Picking a crystal by reflectance at 589 nm among crystals of two elements

I wanted one of 10 crystals of two elements with a reflectance at 589 nm of 43.5 %, within 1.0 %. The candidates were calculated one by one with rev-vdW-DF2 in VASP 6.6.1. These are the band gap values from earlier calculations, one per candidate:

```
candidate         band gap (eV)
SiO2 (CdI2 type)          5.961
TiSe5 (Cmcm)              0.000
Sn2O3 (R-3)               2.441
TaS2 (R-3m)               0.000
SnS (Cmcm)                0.327
Te2C (Cmce)               0.231
GeH4 (C2/c)               1.502
MoO3 (P2_1/m)             1.762
Lu2S3 (Pnma)              0.587
ZrS2 (P6_3/mmc)           0.000
```

What helps here is that, in earlier results for crystals of two elements, a larger band gap has mostly come with a lower reflectance at 589 nm. So the band gap can guide which one to check.

I started with Sn2O3, which gives 18.3 %.

The value falls short, so the search moves to a smaller band gap. TiSe5, with 0.000 eV, comes out at 43.2 %.

This one meets the target of 43.5 %, so the search ends here after two runs.